Calculations with WC in SIESTA 5.4.2 are used to find the pressure at which the band gap of InAlN2 (R3m) comes to 0.907 eV, within 0.005 eV. The available runs cover 0, 1.5, 3 and 6 GPa and nothing in between.

At 0 GPa, the first calculation yields 0.878 eV. With the first run at an extreme setting already falling short, the search can move in one direction only. It continues with 1.5 GPa and obtains 0.905 eV. This lies close enough to the target to end the search.